Locating a crystal with a chosen ionisation energy among films with (010) faces

This protocol describes a search through 9 films with (010) faces for an ionisation energy of 4.2 eV, within 0.1 eV. The candidates are calculated one by one with GPAW 26.7.0 at the r2SCAN level. We begin from values obtained in earlier calculations. The band gap of each candidate is shown below.

| candidate | crystal structure | film | band gap (eV) |
|---|---|---|---|
| TaNbAsP(010) | Pc | 9.6 Å | 0.00 |
| CaC2(010) | C2/c | 8.2 Å | 2.47 |
| TiGeO4(010) | Cmmm | 9.6 Å | 1.15 |
| GaAlAs2(010) | Cm | 8.0 Å | 1.94 |
| HfSnO4(010) | Pnc2 | 4.9 Å | 2.84 |
| Al4AsP3(010) | Cm | 7.9 Å | 1.70 |
| TiSiO4(010) | Pmc2_1 | 15.3 Å | 3.59 |
| Si4GeSn(010) | Imm2 | 12.0 Å, H-capped | 0.68 |
| Al3As2P(010) | Imm2 | 17.9 Å | 1.36 |

For films with (010) faces, earlier results indicate that the ionisation energy is mostly higher when the band gap is larger. The next candidate is chosen with this in mind.

For CaC2(010), the first candidate, the ionisation energy is 5.6 eV.

Too high. The next candidate should have a smaller band gap, so we take Al3As2P(010), whose band gap is 1.36 eV. Result: 5.7 eV.

The result for Al3As2P(010) moved away from the target, against the rule of thumb. So the band gap is not all that counts. We continue the search. We are above the target and go to a smaller band gap: the calculation for TaNbAsP(010), with a band gap of 0.00 eV, yields 4.2 eV.

That meets the target of 4.2 eV, so the search stops with this crystal.